At what biaxial strain in the (001) plane does the volume per atom of SiGeO4 (C2) come to 17.0 Å³, within 0.1 Å³? Calculations with PBE in Quantum ESPRESSO 7.5 provide the answer. Only a fixed set of settings could be run, namely 0, +1.5, +3 and +4.5 %.

At +4.5 %, the first calculation yielded 17.5 Å³. The last result was too high, and because stretching a crystal usually gives it more volume, the following run used +3 %. It returned 17.0 Å³. This is within the tolerance, so the search ended there after two runs.